We search among 14 crystals of space group P3m1 for one with an effective hole mass of 0.61 mₑ. A difference of 0.03 mₑ is allowed. Each candidate is calculated in turn with r2SCAN in VASP. We did not relax the structures again. They had been relaxed with PBE before. Below is the band gap of each candidate, as found in earlier calculations.

<table>
<tr><th>candidate</th><th>band gap (eV)</th></tr>
<tr><td>AlGaInP3</td><td>1.40</td></tr>
<tr><td>B2PN</td><td>0.64</td></tr>
<tr><td>Na3Li3Bi2</td><td>0.62</td></tr>
<tr><td>MgZn3O4</td><td>1.54</td></tr>
<tr><td>MgZn2SnO4</td><td>0.41</td></tr>
<tr><td>ScGaBN3</td><td>2.50</td></tr>
<tr><td>Na3Li3Sb2</td><td>1.33</td></tr>
<tr><td>GdScO3</td><td>3.87</td></tr>
<tr><td>Cd8TeSe7</td><td>0.93</td></tr>
<tr><td>Sc2Al3BN6</td><td>2.61</td></tr>
<tr><td>Na3Li3As2</td><td>1.23</td></tr>
<tr><td>Si4SnC5</td><td>1.16</td></tr>
<tr><td>Na3Li3P2</td><td>1.66</td></tr>
<tr><td>GaInP2</td><td>0.96</td></tr>
</table>

We choose the next candidate with a rule from earlier results. For crystals of space group P3m1, the effective hole mass is mostly larger when the band gap is larger.

We begin with AlGaInP3 and obtain 0.26 mₑ.

Too low. We need a larger band gap, so we take ScGaBN3 (2.50 eV). It gives 0.70 mₑ.

The result is too high. A crystal with a smaller band gap should help. We choose Na3Li3P2, at 1.66 eV, and get 0.62 mₑ.

So this is the crystal we were looking for.